Searching crystals that contain tin for a target elastic constant C44

Which of 9 crystals that contain tin has an elastic constant C44 of 26.5 GPa, within 3.0 GPa? The elastic constant C44 is calculated for one candidate at a time with LDA in VASP 6.6.1. From earlier calculations, the candidates have the following volumes per atom:

```json
[
  {"candidate": "SnSiO4", "structure": "I4_1md", "volume per atom (Å³)": 9.81},
  {"candidate": "Ni2AuSn", "structure": "Heusler", "volume per atom (Å³)": 13.88},
  {"candidate": "MnCoAgSn", "structure": "F-43m", "volume per atom (Å³)": 14.50},
  {"candidate": "SnO2", "structure": "rutile", "volume per atom (Å³)": 11.93},
  {"candidate": "SrTi2SnO6", "structure": "Fm-3m", "volume per atom (Å³)": 11.56},
  {"candidate": "SnO2", "structure": "fluorite", "volume per atom (Å³)": 10.72},
  {"candidate": "Si3Sn", "structure": "P-4m2", "volume per atom (Å³)": 22.86},
  {"candidate": "Mg2ZrSnO6", "structure": "P4/mmm", "volume per atom (Å³)": 12.83},
  {"candidate": "SnSe", "structure": "rock salt", "volume per atom (Å³)": 25.72}
]
```

The choice follows a trend from earlier results for crystals that contain tin: where the volume per atom is larger, the elastic constant C44 is mostly lower.

The search starts with SnSiO4, which yields 123.2 GPa.

The last result is above the target, so Si3Sn follows, whose volume per atom of 22.86 Å³ is larger. It yields 57.9 GPa.

The result lies above the target. A crystal with a larger volume per atom comes next, SnSe (25.72 Å³), and gives 17.4 GPa.

The search is complete without a hit. Its guiding rule, applied to the results, places the volume per atom of the wanted crystal between 22.86 Å³ and 25.72 Å³. All untried candidates fall outside this window. The closest value, 17.4 GPa, was found for SnSe.